The goal is the biaxial strain in the (001) plane that brings the volume per atom of SiO2 (rutile) to 7.785 Å³, within 0.030 Å³. We calculate with SevenNet-l3i5 in SevenNet 0.13.0. Runs exist only at the following settings: -2.4, -1.2, 0, +1.2 and +2.4 %.

At 0 %, the first calculation yields 8.042 Å³.
Because the value is too high and stretching a crystal usually gives it more volume, the search chooses −1.2 % next. That run returns 7.905 Å³.
A linear estimate from the last two runs puts the target near −2.3 %. We run at −2.4 %, the closest setting available, and obtain 7.771 Å³.
With this result inside the tolerance, the search is complete.